**A target formation energy among crystals that contain bismuth**

Calculations with LDA in VASP search 11 crystals that contain bismuth for a formation energy of -0.92 eV/atom, within 0.10 eV/atom. One candidate is calculated at a time.

The mean atomic mass of each candidate is already known. It is listed below.

```
candidate,mean atomic mass (u)
TaSn2BiO6 (Fm-3m),72.33
LiTi2BiO6 (R3),40.76
Li2BiF5 (I4/m),39.73
NiBiO3 (Pnma),63.13
Bi2TeO2 (I4/mmm),115.51
Li2BiCl5 (I4/m),50.01
GeBi2Te2Se2 (I-4m2),129.10
Bi2Sb2Te2Se3S (R3m),118.57
Bi4Te3S3 (Immm),131.49
GePbBi2 (R3m),174.45
InBiSeO2 (I4mm),86.95
```

Among crystals that contain bismuth, a higher mean atomic mass mostly goes with a higher formation energy, according to earlier results. The search made use of this. The search starts with LiTi2BiO6. The result is -2.82 eV/atom. This lies below the target. A higher mean atomic mass is needed. Bi2Sb2Te2Se3S has 118.57 u and gives -0.24 eV/atom. The last two results define a straight line. It reaches the target near a mean atomic mass of 98.06 u. InBiSeO2, with 86.95 u, is closest. It yields -1.20 eV/atom. This is too low. A crystal with a higher mean atomic mass is next. This is Bi2TeO2, with a mean atomic mass of 115.51 u. It gives -1.14 eV/atom. Of the values computed in four runs, the one for Bi2TeO2 (-1.14 eV/atom) came closest. By those results and the search rule, the wanted crystal should have a mean atomic mass between 115.51 u and 118.57 u. No untried candidate falls there, so the search ends without a result.